For La2SO2 (P-3m1), the shear strain between [11-20] and [1-100] is sought at which the mean nearest-neighbour distance comes to 2.518 Å, with a tolerance of 0.001 Å. Each run is a MACE-MPA-0 calculation in MACE. Calculations are available only at 0, +2.25, +4.5 and +6.75 %.

The search starts at +2.25 %, where the result is 2.536 Å. The value exceeds the target, but one run alone does not reveal the direction to go. A second run at 0 % gives 2.540 Å.

Since the step took the result further from the target, the next run goes the opposite way, to +4.5 %. The result is 2.531 Å. The last step went in the right direction but not far enough, so the next run is made further on, at +6.75 %. It gives 2.518 Å. This lies within the tolerance, and the search ends after four runs.

The following table summarises every run discussed above, listed in the order of execution.

| strain (%) | mean nearest-neighbour distance (Å) |
|---|---|
| 2.25 | 2.536 |
| 0 | 2.540 |
| 4.5 | 2.531 |
| 6.75 | 2.518 |